**Finding a wanted bulk modulus among crystals that contain zinc**

My question here is which of 11 crystals that contain zinc reaches a bulk modulus of 66.96 GPa, with a tolerance of 1.00 GPa. I answered it by calculating candidates one after another with Stillinger-Weber in LAMMPS. I begin with the volume per atom of the candidates, known from earlier calculations and given in the table below.

```
candidate      structure  volume per atom (Å³)
Zn3CdHg4Te8           Cm                  31.6
Zn2CdHg2Te5         Imm2                  31.5
Zn5Te2SeS2          C222                  24.0
Zn2Cd3HgSe6           Cm                  26.0
ZnTe            wurtzite                  28.4
Zn8Cd2Te5Se4S         Pm                  26.2
ZnCd2S3            I-4m2                  23.0
ZnHgS2             P-4m2                  22.3
Zn4Cd2Se3S3           Cm                  22.9
Zn2HgTe3            Imm2                  30.1
Zn5Cd2Se7            R3m                  24.1
```

Among crystals that contain zinc, a larger volume per atom has mostly gone together with a lower bulk modulus in earlier results, and I let this guide my choice.

The search starts with ZnCd2S3. Its bulk modulus is 69.09 GPa.

Since the value exceeds the target, the next candidate should have a larger volume per atom. I chose Zn5Te2SeS2 (24.0 Å³) and obtained 81.72 GPa.

The result for Zn5Te2SeS2 does not follow the rule of thumb and lies further from the target. The volume per atom is therefore not the only factor, and I continue. As the value is too high, I went on to ZnTe, whose volume per atom of 28.4 Å³ is larger. The calculation gives 51.26 GPa.

On a linear estimate, the target corresponds to a volume per atom of about 26.1 Å³. Among the candidates not yet tried, Zn8Cd2Te5Se4S is closest with 26.2 Å³. Its result is 66.60 GPa.

The search is over: this is the crystal that meets the target of 66.96 GPa.